Which of 12 crystals of space group Cm that contain sulfur has a formation energy of -1.08 eV/atom, within 0.05 eV/atom? We calculate the formation energy with PBE+D3(BJ) in GPAW, one candidate at a time.

From earlier calculations, we already know the volume per atom of each candidate. They are listed here.

```
candidate,volume per atom (Å³)
Sn2Se3S,24.7
TiMo3Se2S6,17.7
Bi3SbTe3SeS2,29.6
ZrHfTaS6,20.4
W2Se3S,19.2
Ge2Se3S,27.3
Hf4Se3S5,22.6
Ga6Te4SeS,27.9
Ga8Te3Se3S2,26.1
Sb2AsPS6,24.3
ReMo3Se2S6,17.7
NbWMo2S8,17.3
```

Among crystals of space group Cm that contain sulfur, earlier results show that the formation energy is mostly higher when the volume per atom is larger. This guides our choice of candidate.

Starting with TiMo3Se2S6, we get a formation energy of -0.96 eV/atom. Too high. The next candidate should have a smaller volume per atom, so we take NbWMo2S8, at 17.3 Å³, and get -1.05 eV/atom. This lies within the tolerance, so the search ends with this crystal.